The task is to find which of 9 crystals of four elements has a density of states near the Fermi level of 0.58 states/eV per atom, to within 0.02 states/eV per atom. We work through the candidates one by one. The calculations use LAK in VASP. The crystal structures were relaxed with PBE+D3(BJ) before these calculations. The mean atomic mass of each candidate is already known. It is listed below.

| candidate | mean atomic mass (u) |
|---|---|
| TiMo2Se3S3 (P3m1) | 63.65 |
| VBi2SbI2 (P-6m2) | 140.74 |
| ScVTe2Se2 (P-6m2) | 84.84 |
| NbBi2SbI2 (P-6m2) | 147.74 |
| TiAl2PbO6 (P-3m1) | 40.50 |
| NbMoTe2Se2 (P-6m2) | 100.33 |
| TaMo2Se3S3 (P3m1) | 78.44 |
| WMoP2I2 (P-6m2) | 99.26 |
| TiMoTe2Se2 (P-6m2) | 92.83 |

Among crystals of four elements, a higher mean atomic mass mostly goes with a higher density of states near the Fermi level. This is known from earlier results. It guided my choice.

The search begins with TiMo2Se3S3. Its density of states near the Fermi level is 0.12 states/eV per atom.

Since the result is too low, we look for a higher mean atomic mass. NbBi2SbI2 has 147.74 u. Its result is 0.65 states/eV per atom.

Fitting a straight line to the last two results, we expect the target at a mean atomic mass of about 136.63 u. The best match left is VBi2SbI2, with 140.74 u. This gives 0.49 states/eV per atom.

After three runs, the search did not find the wanted crystal. Its mean atomic mass should lie between 140.74 u and 147.74 u, given the search rule and the results so far. We have no untried candidate with a mean atomic mass in that range. Of the crystals we tried, NbBi2SbI2 came closest, with 0.65 states/eV per atom.